Task: among 10 crystals of space group P4/mmm, find one with a longitudinal speed of sound of 4.27 km/s, within 0.07 km/s. The longitudinal speed of sound is calculated one candidate at a time with MACE-MPA-0 in MACE 0.3.16.

Each candidate comes with a known mean atomic mass, as follows:

```
candidate   mean atomic mass (u)
KRu2BiO6                      55
AlInNi2                       65
FeNiPdPt                     104
Sr2ZrNbO6                     46
Fe2PdIr                      103
In2AsP                        84
V13Ni3                        52
Ba3TiSn2O9                    56
CaMnPBr                       51
Lu2ScAlO6                     52
```

Earlier results for crystals of space group P4/mmm show that a higher mean atomic mass mostly goes with a lower longitudinal speed of sound. This guides the choice.

The first candidate is KRu2BiO6. Its longitudinal speed of sound comes out as 5.74 km/s. To bring the value down, the next candidate has a higher mean atomic mass: In2AsP (84 u). It returns 4.27 km/s. Done in two runs: this crystal is the one that was looked for.